We look for the strain along [100] under uniaxial stress that brings the minimum direct gap of RbTlBi2O4 (C2) to 2.22 eV, with a tolerance of 0.01 eV, using PBE calculations in GPAW. The set of available settings is limited to -2, -1, 0, +1 and +2 %.

Starting at +1 %, we obtain 2.19 eV. This is too low. With only one run it is not clear which way to go, so a second run is made at 0 %. It gives 2.21 eV. This is within the tolerance, so the search stops here.